One at a time, 12 crystals of space group P-3m1 are calculated with LDA in VASP until one shows a minimum direct gap of 0.5 eV, within 0.1 eV. The table below summarises the formation energy of the candidates, known from earlier calculations.

```
candidate  formation energy (eV/atom)
WMoS4                          -1.057
BaCa2Sb2                       -1.085
ScGaCu2O4                      -2.132
Sr2CaF6                        -4.206
Ga5InN6                        -0.278
ScInCu2O4                      -2.035
BaCa2As2                       -1.210
Ga2InN3                        -0.197
MgBe2As2                       -0.354
Sr2Bi2Se5                      -1.118
BaCa2Bi2                       -0.975
LaYAl2O6                       -3.559
```

Earlier results for crystals of space group P-3m1 show that those with a higher formation energy mostly have a smaller minimum direct gap, which guides the choice among these candidates. First comes ScGaCu2O4, with a minimum direct gap of 1.7 eV. Too high a result calls for a higher formation energy, and BaCa2As2, with -1.210 eV/atom, gives 1.3 eV. Since the result is too high, the next candidate has a higher formation energy. This is MgBe2As2, at -0.354 eV/atom, and it gives 2.5 eV. Against expectation, MgBe2As2 led away from the target, so factors besides the formation energy matter. The search continues nonetheless. Since the result is too high, the next candidate has a higher formation energy. This is Ga2InN3, at -0.197 eV/atom, and it gives 0.5 eV. Since this is within the tolerance of the target value, this crystal is the one that was looked for, found after four runs.